# Biaxial strain in the (0001) plane required for a given minimum direct gap in AlGaIn2O6 (R3)

Calculations with LDA in SIESTA locate the biaxial strain in the (0001) plane that brings the minimum direct gap of AlGaIn2O6 (R3) to 1.87 eV, within 0.02 eV. Before these calculations, the structures were relaxed with PBE. The computed data cover only the settings 0, +0.8, +1.6 and +2.4 %.

Run one, at +2.4 %, gives 1.61 eV. The next run uses +0.8 % and gives 1.82 eV. It lies on the only remaining side, because the first run, at an extreme setting, was too low. A further step, to 0 %, yields 1.91 eV. No available setting reaches the target of 1.87 eV. The neighbouring settings 0 % and +0.8 % give results on either side of it, but neither lies within the tolerance. The closest is 0 %, with 1.91 eV, and a straight line between the two results reaches the target at about +0.36 %.